**Picking one of the crystals that contain tungsten by its formation energy**

Which of 9 crystals that contain tungsten has a formation energy of -0.26 eV/atom, within 0.03 eV/atom? To find out, I calculated the formation energy for one candidate at a time. I used r2SCAN in VASP.

Earlier calculations provide the mean nearest-neighbour distance of all candidates. These values are listed below.

| candidate | structure | mean nearest-neighbour distance (Å) |
|---|---|---|
| Zr3WSi2Ge2 | Pm | 2.5832 |
| Pd5Pt3W4 | C2 | 2.7198 |
| TaWMo | Fmm2 | 2.7296 |
| WGeO4 | Pnna | 1.8655 |
| WSe3O12 | R-3 | 1.8038 |
| NbWSi4 | I4_1/amd | 2.6490 |
| WMoS3O | Imma | 2.2003 |
| ZrWN2 | R-3m | 2.2132 |
| W2Ge3C5 | I-4m2 | 1.9904 |

We use a trend to guide the search. For crystals that contain tungsten, earlier results link a larger mean nearest-neighbour distance to a higher formation energy in most cases.

For the first run, I chose WGeO4. Its calculated formation energy is -1.95 eV/atom. Since the value is too low, the search moves to a larger mean nearest-neighbour distance. The next candidate is TaWMo, with 2.7296 Å. It gives -0.08 eV/atom. A straight line through the last two results puts the target at a mean nearest-neighbour distance of about 2.6464 Å. Of the remaining candidates, NbWSi4 comes nearest, with 2.6490 Å. It gives -0.37 eV/atom. I drew a straight line through the last two results. It meets the target at a mean nearest-neighbour distance of roughly 2.6796 Å. Pd5Pt3W4 is nearest to this, with 2.7198 Å, and gives -0.18 eV/atom. After four runs, no matching crystal was found. The search rule and the earlier results set the expected mean nearest-neighbour distance between 2.6490 Å and 2.7198 Å. However, no untried candidate has a mean nearest-neighbour distance in this interval. The nearest result belongs to Pd5Pt3W4, with a value of -0.18 eV/atom.